**Determination of the biaxial strain in the (0001) plane at which YAlInN3 (P3m1) attains a target density**

The aim is to find the biaxial strain in the (0001) plane at which the density of YAlInN3 (P3m1) equals 6.64 g/cm³ to within 0.01 g/cm³. Calculations were performed with PBEsol in Quantum ESPRESSO. Within this data set, the setting takes the values -3, -2, -1 and 0 % only.

The first run, at 0 %, gives 6.44 g/cm³. It is known that stretching a crystal usually lowers its density. As the value so far is too low, the next run used −1 % and yielded 6.53 g/cm³. A straight line through the last two runs reaches the target at about −2.2 %. The nearest available setting is −2 %, which gives 6.64 g/cm³. This value lies within the tolerance of the target, and the search stops here.